Question: at which biaxial strain in the (0001) plane does the band gap of CdPbSeS (R3m) reach 1.415 eV, within 0.010 eV? Answered with LAK calculations in VASP. The calculations used structures previously relaxed with r2SCAN+rVV10. Runs are limited to -1.5, 0, +1.5 and +3 %.

At 0 % the calculation gives 1.310 eV. The value is below the target, and the direction is not yet known. Second run at -1.5 % gives 1.153 eV.

Drawing a straight line through the last two results gives about +1.0 %. +1.5 % is the nearest setting and yields 1.387 eV. Not far enough yet. +3 %, further on, yields 1.448 eV. The search ends without a match. +1.5 % and +3 % are neighbours among the available settings, and their results bracket 1.415 eV without either falling within the tolerance. Closest is +1.5 %, with 1.387 eV. Linear interpolation puts the target at about +2.2 %.